On the thickness of a hydrogen-capped film with (111) faces required for a given electron affinity of C (diamond)

The aim is to find the thickness of a hydrogen-capped film with (111) faces at which the electron affinity of C (diamond) equals 0.534 eV, within a tolerance of 0.010 eV. The calculations use r2SCAN in VASP. The set of settings at which calculations were possible is limited to 4.1, 6.2, 8.2 and 10.3 Å.

Calculated at 4.1 Å, the value is 0.661 eV. A value that is too high at an extreme setting leaves only one direction open. Accordingly, 8.2 Å was examined next, and it gave 0.449 eV. The target therefore lies between the results at 4.1 Å and 8.2 Å, and the next calculation is placed at 6.2 Å, between the two. It gives 0.530 eV. This value meets the target of 0.534 eV within the tolerance, so no further runs are required.